The task was to identify, among 11 crystals that contain titanium, a crystal with a density of states near the Fermi level of 0.574 states/eV per atom ± 0.040 states/eV per atom. I calculated candidates one by one using WC in Elk 10.4.9. I took the structures from an earlier relaxation at the PBEsol level.

The candidates and their known mean atomic mass are as follows.

```json
[
  {"candidate": "TiNbGe2", "structure": "R-3m", "mean atomic mass (u)": 71.5},
  {"candidate": "TiC", "structure": "P6_3/mmc", "mean atomic mass (u)": 29.9},
  {"candidate": "TiNiSb", "structure": "half-Heusler", "mean atomic mass (u)": 76.1},
  {"candidate": "Ti3Cu", "structure": "Cu3Au type", "mean atomic mass (u)": 51.8},
  {"candidate": "TiNbC2", "structure": "R-3m", "mean atomic mass (u)": 41.2},
  {"candidate": "TiNiPtRu", "structure": "P4mm", "mean atomic mass (u)": 100.7},
  {"candidate": "TiN", "structure": "rock salt", "mean atomic mass (u)": 30.9},
  {"candidate": "ScTiH4", "structure": "R-3m", "mean atomic mass (u)": 16.1},
  {"candidate": "TiH2", "structure": "I4/mmm", "mean atomic mass (u)": 16.6},
  {"candidate": "Ti6Si2Ge", "structure": "P-62m", "mean atomic mass (u)": 46.2},
  {"candidate": "Li2TiAl", "structure": "Heusler", "mean atomic mass (u)": 22.2}
]
```

Earlier results for crystals that contain titanium show that those with a higher mean atomic mass mostly have a higher density of states near the Fermi level. I use this to guide the choice.

I started with ScTiH4 and obtained 0.332 states/eV per atom. The result is below the target. Next came TiC, with a higher mean atomic mass of 29.9 u, which gave 0.128 states/eV per atom. The result for TiC moved away from the target, against the rule of thumb, so mean atomic mass alone does not settle the matter. I continued the search. To bring the value up, I picked Ti3Cu, with a higher mean atomic mass (51.8 u), and got 1.670 states/eV per atom. The two latest results, joined by a straight line, point to a mean atomic mass of roughly 36.2 u. I chose TiNbC2, whose mean atomic mass of 41.2 u is closest, and got 0.315 states/eV per atom. Linear estimate: mean atomic mass of about 43.2 u. Nearest remaining candidate: Ti6Si2Ge, 46.2 u. Result: 0.614 states/eV per atom. This is the crystal the search was meant to find, and no further candidates need checking.